Which of 11 crystals that contain nitrogen has a density of 5.7 g/cm³, within 0.2 g/cm³? The density is calculated for one candidate at a time with PBE in VASP.

Each candidate's mean atomic mass, known in advance, is given below.

```
candidate    structure  mean atomic mass (u)
ScInN2             P-1                  46.9
Sc3GaN4          P-6m2                  32.6
Nb5N6         P6_3/mcm                  49.9
Al3Ga2As3N2        R3m                  47.3
ZrHfNb2N4         Pmmm                  63.9
Ga4As2PN            Pm                  59.2
HfTi5CN5            Cm                  41.7
Al5AsP3N            Cm                  31.7
HfNb2VN4         P-6m2                  58.9
Al3GaIn2N6        P31m                  38.7
Hf5SiN8           R-3m                  73.8
```

Earlier results for crystals that contain nitrogen show that those with a higher mean atomic mass mostly have a higher density, which guides the choice of candidates.

Starting with ZrHfNb2N4, the result is 9.4 g/cm³.

To lower the result, HfTi5CN5, with a lower mean atomic mass of 41.7 u, is calculated next: 6.9 g/cm³.

The value is too high. Sc3GaN4 is calculated next, because its mean atomic mass of 32.6 u is lower. The result is 4.1 g/cm³.

From the last two results, a linear estimate gives a mean atomic mass of about 37.8 u. The closest candidate left is Al3GaIn2N6 (38.7 u), which gives 5.1 g/cm³.

No untried candidate has a mean atomic mass between 38.7 u and 41.7 u, the interval in which the sought crystal is expected to lie according to the results so far and the rule guiding the search. The search therefore closed with Al3GaIn2N6 as the closest case, at 5.1 g/cm³.